For Li2Ga4PtRh (R-3m), the biaxial strain in the (0001) plane giving a density of 8.56 g/cm³ within 0.02 g/cm³ is located with PBE calculations in GPAW. Runs are restricted to -1, 0, +1 and +2 %, and no other settings can be used.

The calculation at 0 % yields 8.45 g/cm³.

It is known that stretching a crystal usually lowers its density. With the current value too low, -1 % was therefore chosen next, and 8.56 g/cm³ was obtained.

With this, 8.56 g/cm³ is matched within the tolerance after two runs, and the search is closed.